**Finding the biaxial strain in the (010) plane that gives Al2CoNi (P2/m) a chosen Fermi velocity**

The task is to find the biaxial strain in the (010) plane at which the Fermi velocity of Al2CoNi (P2/m) reaches 3.405 ×10⁵ m/s, within 0.006 ×10⁵ m/s. We answer this with PBEsol calculations in VASP 6.6.1. Calculations are available only at the following settings: -1.5, -0.75, 0, +0.75 and +1.5 %.

A first run at 0 % yields 3.361 ×10⁵ m/s. Since the result is too low and a single point says nothing about the direction, we add a run at +1.5 %, which gives 3.313 ×10⁵ m/s.

The linear estimate from the last two runs is about -1.37 %, so the next run is at -1.5 %, the nearest available setting. It gives 3.443 ×10⁵ m/s. Fitting a straight line to the last two runs places the target at about -0.62 %. We take -0.75 %, the nearest available setting, which yields 3.404 ×10⁵ m/s. That is close enough to 3.405 ×10⁵ m/s to fall within the tolerance, and the search stops after four runs.

The table below lists every run described above, in the order in which it was made.

```
strain (%),mean Fermi velocity (×10⁵ m/s)
0,3.361
1.5,3.313
-1.5,3.443
-0.75,3.404
```